This section searches 10 crystals that contain platinum for a density of 6.82 g/cm³, within 0.40 g/cm³. Each candidate is calculated in turn with PBEsol in GPAW.

The following table gives the mean atomic mass of each candidate, known beforehand.

```
candidate	structure	mean atomic mass (u)
Ga3Au2Pt	C2	133.03
NiPtTe2	R3m	127.24
MnPt	CsCl type	125.01
Rb4TiPtF12	P-3m1	45.16
ZrPt3	P6_3/mmc	169.12
TiPt7Si5Ge3	Pm	110.73
Fe2CoPt	Pmmm	91.43
MnGa2Pt4Re	R-3m	145.11
V2NiPtSi2	R3m	68.64
MnFeNi5Pt	P4/mmm	74.92
```

Within crystals that contain platinum, the density is mostly higher where the mean atomic mass is higher. This rule from earlier results directs the search.

1. The search starts with Ga3Au2Pt. The result is 12.59 g/cm³.
2. The result is too high. So the search turns to a lower mean atomic mass. The choice is MnFeNi5Pt, at 74.92 u. Its result is 10.84 g/cm³.
3. This is above the target. The next crystal is Rb4TiPtF12, whose mean atomic mass of 45.16 u is lower. It gives 4.66 g/cm³.
4. A straight line through the last two results puts the target at a mean atomic mass of about 55.56 u. Among the remaining candidates, V2NiPtSi2 comes nearest, at 68.64 u. It gives 7.76 g/cm³.

The search ends without a match. The results so far place the wanted mean atomic mass between 45.16 u and 68.64 u. None of the untried candidates has a mean atomic mass in that range. The closest result is that of V2NiPtSi2, at 7.76 g/cm³. The search used four runs in total.